Finding the right biaxial strain in the (0001) plane for the minimum direct gap of AlGaSbAs (R3m)

The aim was a minimum direct gap of 0.217 eV for AlGaSbAs (R3m), within 0.005 eV, by adjusting the biaxial strain in the (0001) plane. All runs were PBE calculations in VASP. The set-up only allows runs at -2, -1, 0, +1 and +2 %, so I can't check any intermediate values.

I started at 0 %, which gave 0.252 eV. That is above the target. To see which way the value moves, a second run was needed, and at +2 % it gave 0.197 eV. A linear estimate from the last two points puts the target at roughly +1.3 %, so the next run was at +1 %, the closest available setting, giving 0.220 eV. That falls within the tolerance, so no further runs were needed.